Objective: find the share of Ga replaced by In at which the density of AlGa5N6 (P31m) reaches 6.50 g/cm³, within 0.04 g/cm³. Method: PBEsol calculations in Quantum ESPRESSO. The accessible settings are limited to 0, 20, 60, 80 and 100 %.

At 0 %, the first result is 5.67 g/cm³. Result of the first run, made at an extreme setting: too low. This leaves settings on one side only. 20 % is run next and gives 5.91 g/cm³. From a straight line through the two latest results, the target falls at roughly 69 %. The closest available setting is 60 %. It yields 6.29 g/cm³.

A straight line through the last two runs reaches the target at about 82 %. The nearest available setting is 80 %, which gives 6.43 g/cm³. The last step went in the right direction but not far enough. The next run is at 100 %, further on. It gives 6.52 g/cm³. This satisfies the tolerance, so no further runs are needed. Total: five runs.